The aim is to find, among 12 crystals that contain indium, one whose volume per atom comes to 15.016 Å³, within 0.700 Å³. I ran PET-MAD-S 1.6+D3(BJ) in UPET 0.3.1 for one candidate at a time. The table below gives the known mean atomic mass of every candidate.

```
candidate,mean atomic mass (u)
AlInP2 (P3m1),50.9
Y2InCu3O6 (C2/m),48.3
Sc2InBiTe6 (Pm),117.9
InB7N8 (Cmm2),18.9
GaIn3TeSe3 (Pm),97.3
AlIn3Sb3P (Amm2),96.0
In2SeS (P6_3mc),85.2
InAlN2 (Pna2_1),42.5
AlIn7As2P6 (C2),72.9
GaInSb2 (P-4m2),107.0
YGaInN3 (Cc),52.6
AlInAs2 (P-4m2),72.9
```

Earlier results show that, among crystals that contain indium, a higher mean atomic mass mostly goes with a larger volume per atom. This guided which candidate I tried next. The first candidate was InAlN2. Its volume per atom came out as 12.593 Å³. That is too low, so I moved to a crystal with a higher mean atomic mass: AlInP2, at 50.9 u. It gave 22.714 Å³. Following a straight line through the last two results leads to a mean atomic mass of about 44.5 u. I ran Y2InCu3O6, the nearest remaining candidate at 48.3 u, and obtained 14.601 Å³. This crystal is the one I was looking for, so the search ends here.